We search for the biaxial strain in the (100) plane that gives Mn2FeNi (P4/mmm) a mean nearest-neighbour distance of 2.4303 Å within 0.0005 Å. The mean nearest-neighbour distance is calculated with PBEsol in VASP. Only the settings -2.25, -1.5, -0.75 and 0 % are available for calculation.

A first calculation at 0 % gives 2.4336 Å. The last result was too high. The relevant physical fact is that stretching a crystal usually moves its atoms apart. Accordingly, −0.75 % was chosen next. This run gave 2.4305 Å. The deviation from 2.4303 Å is within the tolerance. In total, the search took two runs.